Pressure as a control on the minimum direct gap of KBr (rock salt)

I now ask what pressure brings the minimum direct gap of KBr (rock salt) to 4.715 eV, allowing a tolerance of 0.020 eV. To find out, I carried out a series of PBE calculations in Elk. Before these calculations, I relaxed the structures with a different method, r2SCAN. The available data are limited to the settings 0, 1, 2 and 4 GPa.

The first run, at 0 GPa, gives 4.429 eV. I began at one end of the range of settings, and the result there was too low. All remaining candidates lie on the opposite side, so the second run uses 1 GPa. It gives 4.579 eV. A straight line through the last two runs reaches the target at about 1.9 GPa. The nearest available setting is 2 GPa, and there I obtain 4.706 eV. With this result inside the tolerance, no further runs are needed. The search took three runs.